## Which pressure gives Li2AuSn (F-43m) the wanted mean nearest-neighbour distance

Search log for Li2AuSn (F-43m): which pressure gives a mean nearest-neighbour distance of 2.74 Å, with a tolerance of 0.01 Å? Each point is a PET-OMAD-S calculation in UPET. We can run at 0, 4, 8 and 16 GPa, with nothing in between.

A first run is made at 0 GPa and gives 2.79 Å. Because pressure usually brings the atoms closer together, a value that is too high means stepping toward 4 GPa. Result: 2.73 Å. This meets the tolerance. Search finished. By interpolation, the setting for exactly 2.74 Å is about 3.33 GPa.